Search over share of Ta replaced by Pb for a given lattice parameter a in TaNbC (P3m1)

Calculations with PET-OMat-S in UPET 0.3.1 serve to determine the share of Ta replaced by Pb at which TaNbC (P3m1) reaches a lattice parameter a of 3.1314 Å, within 0.0010 Å. The accessible settings are limited to 0, 11.11, 16.67 and 25 %, and no intermediate values can be run.

The first run, at 11.11 %, gives 3.1421 Å. Since the value is too high and a single run gives no direction, a second run follows at 0 %, giving 3.1309 Å. This is within the tolerance of the target, and the search ends.